Finding the biaxial strain in the (10-10) plane that sets the strain normal to the plane of Si3Ge2Sn (P3m1)

We look for the biaxial strain in the (10-10) plane at which Si3Ge2Sn (P3m1) has a strain normal to the plane of -2.0 %. A deviation of up to 0.2 % is accepted. Each run is a GFN1-xTB calculation with tblite. Runs are only possible at -2.4, -1.2, +1.2 and +2.4 %.

The search begins at +1.2 %, with a result of -1.0 %.

The search stands at a value that is too high. It is known that a crystal that is stretched in a plane usually gets thinner across it. Following that, the next setting is +2.4 %. It gives -1.9 %. The result falls within the tolerance. The search is done, with two runs in total.